There are 11 crystals that contain antimony to choose from. We want one whose effective hole mass is 2.200 mₑ, to within 0.080 mₑ. The effective hole mass is calculated for each candidate in turn, with the unnamed code at the PBE level. Earlier calculations give the minimum direct gap of each candidate. The table below lists them.

| candidate | minimum direct gap (eV) |
|---|---|
| Al3InSb2P2 (R3m) | 0.368 |
| Ag3SbS3 (R3c) | 1.521 |
| Al4SbAs2P (Amm2) | 0.706 |
| Al3Ga3Sb2As4 (Cm) | 0.459 |
| KLiNbSbO6 (R3) | 2.562 |
| Au2BiSbS4 (Cc) | 1.589 |
| NaLiNbSbO6 (R3) | 2.936 |
| LiSbS3 (R3c) | 0.575 |
| Al12SbAs9P2 (Pm) | 1.302 |
| Au2BiSbSe4 (Cc) | 1.057 |
| Al4SbAs2P (R3m) | 0.719 |

In earlier results for crystals that contain antimony, candidates whose minimum direct gap is larger mostly have an effective hole mass that is larger. We rely on this when choosing.

The first candidate is Ag3SbS3. Its effective hole mass comes out as 0.559 mₑ.

Since the value is too low, we look for a larger minimum direct gap. KLiNbSbO6 has 2.562 eV. It gives 2.253 mₑ.

This crystal matches the target within the tolerance. The search is done.